# Biaxial strain in the (001) plane required for a given density of Ti3NbC4 (Pmmm)

For Ti3NbC4 (Pmmm), the biaxial strain in the (001) plane is varied until the calculated density equals 5.58 g/cm³ within 0.02 g/cm³. All runs use PBEsol in GPAW 26.7.0. Calculations are available only at the following settings: -2.4, -1.2, 0, +1.2 and +2.4 %.

An initial run is made at 0 % and gives 5.79 g/cm³.

At this stage the result is too high. It is known that stretching a crystal usually lowers its density. The search therefore moves to +1.2 %, where the value is 5.69 g/cm³.

A straight line through the last two runs reaches the target at about +2.5 %. The nearest available setting is +2.4 %, which gives 5.59 g/cm³.

This meets the tolerance, and the search is complete after three runs.